### Which biaxial strain in the (010) plane sets the density of Ga3SeS2 (C2/m) to a given value

The aim is the biaxial strain in the (010) plane at which Ga3SeS2 (C2/m) has a density of 4.25 g/cm³ (tolerance 0.01 g/cm³). Runs were done with PET-MAD-S 1.6+D3(BJ) in UPET. Only -0.8, 0, +0.8 and +1.6 % can be run, and nothing in between.

A first run at 0 % yields 4.35 g/cm³. The value so far is too high. Since stretching a crystal usually lowers its density, the next setting to try is +0.8 %, which gives 4.30 g/cm³.

Fitting a line through the last two results puts the target near +1.60 %. I ran the nearest setting, +1.6 %: 4.25 g/cm³. The target was 4.25 g/cm³, and this result is within the tolerance, which ends the search.